The question is at which biaxial strain in the (001) plane the mean nearest-neighbour distance of Lu4CoSn8 (Pmm2) reaches 2.916 Å, within 0.001 Å. Calculations with MACE-MPA-0 in MACE 0.3.16 answer it. Values can be obtained at -0.5, 0, +0.5 and +1 %, but not in between.

At 0 %, the first run gives 2.909 Å. The next run uses +1 % and gives 2.923 Å. This choice follows from the last result, which was too low, and from the fact that stretching a crystal usually moves its atoms apart. A straight line through the last two runs reaches the target at about +0.50 %. The nearest setting available is +0.5 %. It gives 2.916 Å. This is within the tolerance. The search ends here.

The table below lists all runs in the order in which they were made.

```
strain (%),mean nearest-neighbour distance (Å)
0,2.909
1,2.923
0.5,2.916
```